What biaxial strain in the (010) plane gives MoO3 (Pnma) the minimum direct gap we want?

At which biaxial strain in the (010) plane does the minimum direct gap of MoO3 (Pnma) reach 3.307 eV, give or take 0.010 eV? Calculations with r2SCAN+rVV10 in VASP 6.6.1 can answer that. Only 0, +0.8, +1.6 and +2.4 % are available as settings for the runs.

The first run, at 0 %, gives 3.125 eV. The opening run sat at one end of the range of settings, and its value was too low. With only one direction left to explore, we move to +0.8 %, which produces 3.224 eV.

A linear estimate from the last two runs points to about +1.47 %. The nearest setting we can use is +1.6 %, and it gives 3.302 eV. With this result inside the tolerance, the search is complete after three runs.